The question is which number of layers gives ZrSeS (P3m1) a band gap of 0.48 eV, allowing 0.01 eV. It is settled by LDA calculations in GPAW. Relaxed structures served as input, obtained beforehand with r2SCAN+D3(BJ). Calculations are available only at the following settings: 1, 2, 3 and 5 layers.

A first calculation at 2 layers returns 0.59 eV. This is too high. A single run does not show which way to go, so a second run is made at 1 layer. It gives 0.68 eV. Going the other way, to 5 layers, gives 0.48 eV. That result meets the target of 0.48 eV within the tolerance, so no further runs are needed.

The table below gives every run in the sequence in which it was performed.

| layers | band gap (eV) |
|---|---|
| 2 | 0.59 |
| 1 | 0.68 |
| 5 | 0.48 |